We want the strain along [001] under uniaxial stress at which the density of FeNiPt2 (P4/mmm) reaches 16.491 g/cm³, within 0.005 g/cm³. EAM calculations in LAMMPS answer this. Our data set gives results at -2, -1, 0, +1 and +2 % only.

The first run, at 0 %, gives 16.465 g/cm³.

Physics points the way here: stretching a crystal usually lowers its density. With the value too low, we pick -1 %. The result is 16.490 g/cm³.

This meets the target of 16.491 g/cm³. The search ends.